The task is to find the biaxial strain in its plane at which GeSe (single layer) has an ionisation energy of 4.7 eV, within 0.1 eV, using PBEsol in GPAW 26.7.0. Calculations are available only at the following settings: -1.5, 0, +1.5 and +3 %.

Starting at 0 %, the value comes out as 4.3 eV. Since the value is too low and its trend unknown, a second run is made at +3 %. It yields 4.8 eV. This is within the tolerance, which ends the search after two runs. An interpolation between the runs gives about +2.40 % for exactly 4.7 eV.